Among 12 crystals of space group Cmcm, which reaches a minimum optical phonon frequency of 113.57 cm⁻¹ to within 5.00 cm⁻¹? UPET calculations with PET-OMAD-S, one candidate at a time, will tell. For every candidate, the bulk modulus is already available from previous calculations and is listed below.

```
candidate  bulk modulus (GPa)
SrSi                       43
Al2Cu                      97
HfSi2                     133
HfAl                      112
CdSO4                      59
TiAl2                      98
ScSi                      103
K2LiSb                     15
BaSn                       26
TiNb2N3                   281
HfSi                      142
ZrSi                      133
```

The bulk modulus serves as a guide here, since earlier results for crystals of space group Cmcm show that a higher bulk modulus mostly comes with a higher minimum optical phonon frequency.

The first candidate is Al2Cu, with a minimum optical phonon frequency of 83.62 cm⁻¹. Since that is too low, HfSi2, with a higher bulk modulus of 133 GPa, is next. Result: 115.24 cm⁻¹. This crystal matches the target value 113.57 cm⁻¹, so the search stops after two runs.